This search goes through 13 crystals of space group P3m1 that contain carbon, one at a time, until one shows a density of 11.97 g/cm³ within 0.30 g/cm³. Method: PET-OMat-S in UPET 0.3.1.

Candidates with their known mean atomic mass:

```json
[
  {"candidate": "ZrAl2W3C2", "mean atomic mass (u)": 90},
  {"candidate": "Ta3Mo3C4", "mean atomic mass (u)": 88},
  {"candidate": "Sc2CS", "mean atomic mass (u)": 33},
  {"candidate": "Hf2TaSiC2", "mean atomic mass (u)": 98},
  {"candidate": "TiAl2W3C2", "mean atomic mass (u)": 85},
  {"candidate": "GeSn6C5", "mean atomic mass (u)": 70},
  {"candidate": "Ti2TaSiC4", "mean atomic mass (u)": 44},
  {"candidate": "Zr4Ta2CN5", "mean atomic mass (u)": 67},
  {"candidate": "HfAl2W3C2", "mean atomic mass (u)": 101},
  {"candidate": "Si3Sn3C2", "mean atomic mass (u)": 58},
  {"candidate": "Ge5C", "mean atomic mass (u)": 63},
  {"candidate": "Si2Ge2SnC", "mean atomic mass (u)": 55},
  {"candidate": "Ge5Sn2C", "mean atomic mass (u)": 77}
]
```

In crystals of space group P3m1 that contain carbon, mean atomic mass is a useful guide, since earlier results mostly pair a higher mean atomic mass with a higher density. Starting with TiAl2W3C2: 10.42 g/cm³. Since the value is too low, Hf2TaSiC2 is tried next for its higher mean atomic mass of 98 u. It gives 11.65 g/cm³. A straight line through the last two results puts the target at a mean atomic mass of about 101 u. Of those left, HfAl2W3C2 comes nearest (101 u) and gives 11.86 g/cm³. The search ends here, with this crystal as the answer.